At what strain along [010] under uniaxial stress does the volume per atom of WMoO6 (P2_1) reach 14.230 Å³, within 0.020 Å³? Calculations with PW91 in SIESTA 5.4.2 answer the question. Runs were possible at a fixed set of values, namely -2.25, -1.5, -0.75 and 0 %.

The first run, at 0 %, gives 14.434 Å³.

The value stands too high at this point. Because stretching a crystal usually gives it more volume, the right move is clear. The search goes to −0.75 %. There it finds 14.234 Å³.

This meets the target closely enough, and the search ends.